### Search for the strain along [0001] under uniaxial stress that gives HfTi3N4 (R-3m) a target volume per atom

The question is at which strain along [0001] under uniaxial stress the volume per atom of HfTi3N4 (R-3m) reaches 9.931 Å³, within 0.007 Å³. Calculations with PBEsol in Quantum ESPRESSO answer it. No runs can be made at settings other than -1, 0, +1 and +2 %.

The search starts at +1 %. The result is 9.885 Å³. The current value is too low. It is known that stretching a crystal usually gives it more volume. The next setting is chosen on that basis. The run uses +2 %. It gives 9.931 Å³. This value is within the tolerance around the target of 9.931 Å³. The search is complete after two runs.